An effective hole mass of 1.389 mₑ, within 0.060 mₑ, is sought among 14 crystals of four elements. For this purpose, the candidates are calculated individually with Quantum ESPRESSO 7.5 at the LDA level. Prior to these calculations, all structures had been relaxed with PBEsol.

Values of band gap from earlier calculations are given below for all candidates.

| candidate | structure | band gap (eV) |
|---|---|---|
| Zn3Be2Se4S | I-4m2 | 1.790 |
| Si2GeSnO8 | Pm | 2.276 |
| B6SbAsP4 | C222 | 0.738 |
| NaCNO | R3m | 4.174 |
| MgZrAl2O6 | P4/mmm | 1.940 |
| Zn2BeCd3S6 | P3m1 | 1.254 |
| TaNbGeO6 | P4_2nm | 0.846 |
| AlGaIn2O6 | P-6m2 | 1.788 |
| Si2GeSnO8 | Pmmm | 2.103 |
| YScGaN3 | Imm2 | 0.849 |
| NaIn2AgS4 | C2/m | 0.724 |
| Ba2LaNbO6 | C2/m | 3.092 |
| ScAl2InN4 | P3m1 | 1.701 |
| Ba3Nb2PbO9 | P-3m1 | 2.135 |

Earlier results for crystals of four elements show that those with a larger band gap mostly have a larger effective hole mass. This was used to guide the choice of candidates.

A first calculation is performed for TaNbGeO6 and yields an effective hole mass of 1.003 mₑ.

Since the value is too low, the search moves to a larger band gap. For Zn2BeCd3S6, with 1.254 eV, 0.402 mₑ is obtained.

For Zn2BeCd3S6, the deviation from the target increased rather than decreased, indicating that the band gap does not fully account for the result. The search proceeds nonetheless. With the result below the target, Si2GeSnO8 (Pm) is selected next for its larger band gap of 2.276 eV. This yields 1.393 mₑ.

This is within the tolerance of the target, 1.389 mₑ, and this crystal is therefore identified as the one sought. The search ended after three runs.